The aim is to find the biaxial strain in the (11-20) plane for which GaAlN2 (R3m) has a maximum zone-centre phonon frequency without LO shift of 677.76 cm⁻¹, with a tolerance of 3.00 cm⁻¹. Each run is a calculation with PBEsol in the unnamed code. Calculations are available only at the following settings: 0, +1, +2 and +3 %.

Starting at 0 %, we obtain 705.15 cm⁻¹.

The first run was made at an extreme setting, and the result was above the target. Only one side of the range is left to try. With +2 % the value is 670.61 cm⁻¹.

The target lies between the results at 0 % and +2 %, so the next run is at +1 %, between the two. It gives 687.76 cm⁻¹.

For the settings available, 677.76 cm⁻¹ cannot be hit. It lies between the results of the neighbouring settings +1 % and +2 %, and neither is within the tolerance. The nearest result is 670.61 cm⁻¹, from +2 %. Drawing a straight line between the two gives about +1.6 % for the target.